The aim is to find which of 10 films with (11-20) faces has an electron affinity of 3.2 eV, within 0.1 eV. The electron affinity is calculated for one candidate at a time with r2SCAN+rVV10 in the unnamed plane-wave code.

For each candidate, the band gap was already available from earlier calculations:

<table>
<tr><th>candidate</th><th>crystal structure</th><th>film</th><th>band gap (eV)</th></tr>
<tr><td>ZnTe(11-20)</td><td>P6_422</td><td>11.4 Å</td><td>0.73</td></tr>
<tr><td>LiNbO3(11-20)</td><td>R3c</td><td>5.1 Å</td><td>4.04</td></tr>
<tr><td>CaSnO3(11-20)</td><td>R-3</td><td>11.0 Å</td><td>2.89</td></tr>
<tr><td>Al3GaP2N2(11-20)</td><td>P3m1</td><td>5.2 Å</td><td>1.65</td></tr>
<tr><td>NaCoO2(11-20)</td><td>R-3m</td><td>8.7 Å</td><td>0.51</td></tr>
<tr><td>LiTaO3(11-20)</td><td>R3c</td><td>5.2 Å</td><td>4.43</td></tr>
<tr><td>Al2PN(11-20)</td><td>P3m1</td><td>8.7 Å</td><td>1.50</td></tr>
<tr><td>ZnS(11-20)</td><td>wurtzite</td><td>5.8 Å</td><td>3.27</td></tr>
<tr><td>Si3PbC4(11-20)</td><td>P3m1</td><td>6.5 Å</td><td>0.53</td></tr>
<tr><td>InCuO2(11-20)</td><td>P6_3/mmc</td><td>6.7 Å</td><td>0.54</td></tr>
</table>

The next candidate was chosen using a trend from earlier results for films with (11-20) faces: a larger band gap mostly goes with a smaller electron affinity.

The first candidate is CaSnO3(11-20), and its electron affinity comes out as 3.7 eV. Since the value is too high, the next candidate is LiNbO3(11-20), with a larger band gap of 4.04 eV. Its result is 2.6 eV. The last two results give a linear estimate of about 3.41 eV for the band gap. Among the candidates left, ZnS(11-20) is closest with 3.27 eV, and its result is 3.2 eV. This crystal is therefore the one the search was looking for.